At which strain along [0001] under uniaxial stress does the volume per atom of In5Sb4As (R3m) reach 35.718 Å³? We allow a tolerance of 0.060 Å³ and find the answer with PET-OMat-S calculations in UPET 0.3.1. Only the following settings are open to us for calculations: -3, -1.5, 0, +1.5 and +3 %. Any answer must come from one of these.

As a starting point we choose 0 %, and the calculation gives 35.151 Å³. Let us use what we know from physics. The current value is too low, and stretching a crystal usually gives it more volume. That points us toward +1.5 %, and the calculation gives 35.446 Å³.

A linear estimate from the last two runs puts the target at about +2.9 %. The nearest setting we can use is +3 %, which gives 35.757 Å³. We have reached 35.718 Å³ within the tolerance, and the search ends here.

For reference, here are all the runs from this example, listed in the order they were made.

```
strain (%)  volume per atom (Å³)
0                         35.151
1.5                       35.446
3                         35.757
```